# Finding the strain along [010] under uniaxial stress that gives B2PN (Cm) the wanted transverse strain

I ran PBE+D3 in VASP 6.6.1 to find the strain along [010] under uniaxial stress at which B2PN (Cm) reaches a transverse strain of -0.22 %. The tolerance was 0.03 %. The runs are limited to -1.5, -0.75, +0.75 and +1.5 %.

I started at +0.75 %. That gives -0.11 %. Right now the value is too high. Since a crystal that is stretched in one direction usually shrinks across it, I moved to +1.5 %. The value there is -0.23 %. That is within the tolerance, so the search stops here. An interpolation between the runs places exactly -0.22 % near +1.438 %.